For NiPt (WC type), the thickness of a film with (11-20) faces is to be found at which the mean nearest-neighbour distance equals 2.493 Å within 0.002 Å. Runs are made with PBE in VASP. Runs are limited to the following settings: 5.4, 6.8, 8.2 and 9.5 Å.

A first calculation is made at 6.8 Å, with the result 2.505 Å. The value is above the target, and the direction of change is not yet known, so 8.2 Å is tried next. It gives 2.514 Å. Since the last step increased the distance to the target, the search is turned to 5.4 Å, where 2.494 Å is obtained. The tolerance is met, and no further runs are needed. In all, three runs were made.